**Adjusting biaxial strain in the (001) plane to reach a set volume per atom for InWO4 (Cmmm)**

The volume per atom of InWO4 (Cmmm) is to be brought to 12.577 Å³ (tolerance 0.020 Å³) by varying the biaxial strain in the (001) plane. Each run uses vdW-DF-cx in SIESTA 5.4.2. Only the following settings are open for runs: 0, +1, +2 and +3 %.

Starting at 0 %, the result is 12.306 Å³. Value too low at this point. Because stretching a crystal usually gives it more volume, the correction points toward +1 %. Run at +1 %: 12.439 Å³. From a linear estimate through the last two points, the target lies at about +2.0 %. The nearest setting available is +2 %, which gives 12.580 Å³. The target was 12.577 Å³, and this result is within tolerance. Done.